### Screening indium vacancies for a specified defect formation energy

This record addresses the following question: which of 12 indium vacancies has a defect formation energy of 6.24 eV, within 0.30 eV? The defect formation energy is calculated for one candidate at a time with SevenNet-l3i5 in SevenNet 0.13.0. The outward shift of the neighbours of each candidate is known from earlier calculations and is listed below.

| candidate | crystal structure | defect | mean outward shift of neighbours (Å) |
|---|---|---|---|
| InAg3 | P-3m1 | In vacancy, cell of 35 atoms | -0.07 |
| InAg6Sn | P4/mmm | In vacancy, cell of 31 atoms | -0.05 |
| In8As7P | I-42m | In vacancy (next to 3 As and 1 P), cell of 31 atoms | -0.29 |
| AlIn2P3 | P3m1 | In vacancy (site 2 of 2), cell of 23 atoms | -0.24 |
| AlGa3In2Sb6 | Cm | In vacancy (site 2 of 2), cell of 23 atoms | -0.34 |
| AlInCdO4 | R3m | In vacancy, cell of 27 atoms | 0.21 |
| GaInO3 | R-3 | In vacancy, cell of 39 atoms | 0.12 |
| AlIn5N6 | P3m1 | In vacancy (site 4 of 5), cell of 35 atoms | 0.23 |
| Al2GaInO6 | R3 | In vacancy, cell of 39 atoms | 0.08 |
| Sc2AlInO6 | R3 | In vacancy, cell of 39 atoms | 0.13 |
| Sc4AlIn2N7 | R3m | In vacancy (site 2 of 2), cell of 41 atoms | 0.14 |
| Ac3In | P6_3/mmc | In vacancy, cell of 23 atoms | 0.06 |

Earlier results for indium vacancies show that those with a larger outward shift of the neighbours mostly have a higher defect formation energy. This guides the choice of the next candidate.

The search starts with the In vacancy in Ac3In, which gives 0.68 eV. Too low, so the search moves to a larger outward shift of the neighbours. The In vacancy in AlIn5N6, with 0.23 Å, gives 6.29 eV. This crystal is the one that was sought, and the search ends here.